Pressure needed for a given minimum optical phonon frequency in Mg2Ge (antifluorite)

Which pressure gives Mg2Ge (antifluorite) a minimum optical phonon frequency of 214 cm⁻¹, within 2 cm⁻¹? Runs with PBE in VASP 6.6.1 settle it. The available settings are 0, 1.5, 3 and 4.5 GPa, and no others can be run.

The search starts at 3 GPa, with a result of 231 cm⁻¹.

The value is above the target. With one run the direction is unknown, so a second run follows at 1.5 GPa. It gives 221 cm⁻¹.

A straight line through the last two runs reaches the target at about 0.4 GPa. The nearest available setting is 0 GPa, which gives 209 cm⁻¹.

The search ends without a match. The target of 214 cm⁻¹ falls between the results for 0 GPa and 1.5 GPa, which are adjacent settings, and both miss the tolerance. 0 GPa comes closest at 209 cm⁻¹. Linear interpolation puts the target near 0.6 GPa.